The longitudinal speed of sound of crystals of space group I-4m2 that contain carbon and the search for a target value

We want to find which of 9 crystals of space group I-4m2 that contain carbon has a longitudinal speed of sound of 7.65 km/s, within 0.09 km/s. We calculate the longitudinal speed of sound for one candidate at a time with PET-MAD-S 1.6 in UPET.

Each candidate's volume per atom is known from earlier calculations. The values are as follows.

| candidate | volume per atom (Å³) |
|---|---|
| Hf4CN2 | 13.51 |
| Ti4CN2 | 10.99 |
| TiMoC | 12.86 |
| Hf3W2C5 | 14.50 |
| WMoC | 12.43 |
| VWC | 11.72 |
| Zr2Hf2CN2 | 13.89 |
| ZrTi2WC4 | 10.88 |
| V3W2C5 | 12.01 |

To choose the next candidate, I rely on earlier results for crystals of space group I-4m2 that contain carbon: those with a larger volume per atom mostly have a lower longitudinal speed of sound.

1. We start with TiMoC, whose longitudinal speed of sound comes out at 7.03 km/s.
2. Because the result is too low, we move to a smaller volume per atom and choose V3W2C5 (12.01 Å³). Its result is 6.10 km/s.
3. For V3W2C5, the result departs from the target, which the rule of thumb does not predict. Other factors besides the volume per atom play a role, so we continue. With the result below the target, we turn to a smaller volume per atom. The candidate ZrTi2WC4 has a volume per atom of 10.88 Å³ and gives 7.67 km/s.

That is close enough to 7.65 km/s, and the search ends with this crystal.